# Si3Sn5 (P3m1): finding the biaxial strain in the (0001) plane that gives a chosen volume per atom

At what biaxial strain in the (0001) plane does the volume per atom of Si3Sn5 (P3m1) reach 28.8 Å³, within 0.1 Å³? Calculations with PBEsol in GPAW answer this question. Only the settings -1.5, -0.75, 0, +0.75 and +1.5 % can be computed.

At 0 %, the calculation yields 28.5 Å³. The value so far is too low. It is known that stretching a crystal usually gives it more volume. The next setting is therefore +0.75 %, on the side this points to. It gives 28.8 Å³. The tolerance is satisfied. The search therefore ends.